At what share of Mg replaced by Cd does the density of MgCl2 (CdI2 type) reach 3.5 g/cm³, to within 0.1 g/cm³? We answer this with calculations using SevenNet-0+D3(BJ) in SevenNet. The calculations can be carried out only at the following settings: 0, 33.3, 66.7 and 100 %.

A first calculation at 100 % yields 4.0 g/cm³.

The opening run, at an extreme setting, gave too high a value. That leaves settings on a single side. Next is 66.7 %, with a result of 3.5 g/cm³.

The value is now close enough to 3.5 g/cm³, and no further runs are needed.